Among 12 films that contain cadmium, one with a surface energy of 0.89 J/m², within 0.02 J/m², is sought. Candidates are calculated one at a time with Stillinger-Weber in LAMMPS 22 Jul 2025. The following values of mean nearest-neighbour distance for the candidates come from earlier calculations.

| candidate | crystal structure | film | mean nearest-neighbour distance (Å) |
|---|---|---|---|
| Zn4CdTe4Se(100) | Imm2 | 8.6 Å | 2.5875 |
| Cd2TeS(11-20) | R3m | 8.7 Å | 2.5984 |
| ZnCd3Se2S2(010) | Cm | 10.3 Å | 2.4687 |
| Cd2SeS(11-20) | P3m1 | 8.6 Å | 2.5488 |
| Cd2HgS3(11-20) | P3m1 | 8.3 Å | 2.5279 |
| Cd2Hg2Te3Se(11-20) | R3m | 11.6 Å | 2.7313 |
| CdZnS2(11-20) | P3m1 | 9.8 Å | 2.3979 |
| Cd5HgS6(010) | Cm | 12.6 Å | 2.5270 |
| Zn4CdSe4S(100) | Imm2 | 8.2 Å | 2.4346 |
| CdHg2S3(11-20) | P3m1 | 8.3 Å | 2.5315 |
| CdHgS2(11-20) | P3m1 | 8.4 Å | 2.5288 |
| CdTe(10-10) | wurtzite | 16.2 Å | 2.8171 |

Earlier results for films that contain cadmium link mean nearest-neighbour distance and surface energy: where the mean nearest-neighbour distance is larger, the surface energy is mostly lower. This rule guides the search.

Cd2TeS(11-20) comes first. Its surface energy is 0.66 J/m².

The value falls short, so the next candidate has a smaller mean nearest-neighbour distance: Zn4CdSe4S(100) (2.4346 Å), giving 0.94 J/m².

By a straight line through the last two results, the target lies at a mean nearest-neighbour distance of roughly 2.4638 Å. Next is ZnCd3Se2S2(010) (2.4687 Å), with a result of 0.88 J/m².

It is therefore the crystal that was sought, and no further candidates need checking.